## Adjusting the biaxial strain in the (100) plane to reach a set band gap in ZrGeO4 (Pmn2_1)

The biaxial strain in the (100) plane at which the band gap of ZrGeO4 (Pmn2_1) attains 2.20 eV, within 0.04 eV, was located by means of revPBE calculations in FLEUR MaX-R8.1. The geometries were taken from earlier relaxations performed with r2SCAN. Runs are available at -1.5, 0, +1.5 and +3 % and at no other settings.

We began at 0 %, which yielded 2.09 eV.

The value is too low, and one point alone does not indicate the direction of the trend. A second run at -1.5 % gave 2.29 eV.

No setting met the tolerance. The target of 2.20 eV lies between the results for -1.5 % and 0 %, which are neighbouring settings, but neither result is close enough. The nearer of the two is -1.5 %, with 2.29 eV, and linear interpolation between them places the target at about -0.8 %.